I looked for a crystal with a density of 8.546 g/cm³, within 0.300 g/cm³, among 14 crystals of space group P6_3/mmc, working through them one at a time with MACE-MPA-0 in MACE. The mean atomic mass was known beforehand for all candidates, and I have listed it in the table below.

\begin{tabular}{lr}
\hline
candidate & mean atomic mass (u) \\
\hline
Cu3Ge & 65.82 \\
ScN & 29.48 \\
Zn4Ga2O7 & 39.46 \\
TiMoN2 & 42.96 \\
NiSi & 43.39 \\
Zr2TiN & 61.08 \\
BaNaPdH3 & 44.96 \\
LuAl3 & 63.98 \\
CaMg2 & 29.56 \\
GdHgPb & 188.35 \\
LiH & 3.97 \\
BaMnO3 & 48.05 \\
GdAs & 116.09 \\
EuC6 & 32.00 \\
\hline
\end{tabular}

In earlier results for crystals of space group P6_3/mmc, the ones with a higher mean atomic mass mostly have a higher density too, so I picked candidates with that in mind. The search began with Zn4Ga2O7, at 5.584 g/cm³. Since the result was below the target, I moved to Cu3Ge, with a higher mean atomic mass of 65.82 u, and got 8.479 g/cm³. This is therefore the crystal the search was meant to find, reached after two runs.